Using PBEsol in the unnamed plane-wave code, runs on Ir (fcc) are made at several values of isotropic strain until the volume per atom comes to 15.34 Å³, within 0.09 Å³. No settings other than -3, -2.5, -2, -1.5, -1, -0.5, 0, +0.5, +1, +1.5, +2, +2.5 and +3 % could be computed in this series.

The first run, at 0 %, gave 14.06 Å³.

Given that a stretched lattice has more volume per atom, a value that is too low indicates on which side the next setting should lie. Accordingly, +1.5 % was chosen and gave 14.70 Å³.

A straight line through the last two runs reaches the target at about +3.00 %. The nearest available setting, +3 %, gave 15.36 Å³.

The target is thus met within the tolerance, and the search concludes.

The following table lists the runs in the order of their execution.

| strain (%) | volume per atom (Å³) |
|---|---|
| 0 | 14.06 |
| 1.5 | 14.70 |
| 3 | 15.36 |